## Finding the biaxial strain in the (001) plane that gives Si (diamond) its wanted mean nearest-neighbour distance

This search asks at which biaxial strain in the (001) plane Si (diamond) reaches a mean nearest-neighbour distance of 2.391 Å, within 0.002 Å. GPAW 26.7.0 with PBE supplies the values. Only the settings -2, -1, 0, +1 and +2 % are available for a run, and the search stays within them.

Starting at 0 %, we find 2.371 Å. The current result is too low. Since stretching a crystal usually moves its atoms apart, the next run moves to +2 %, which gives 2.391 Å. That is close enough to the target of 2.391 Å, and the search ends here.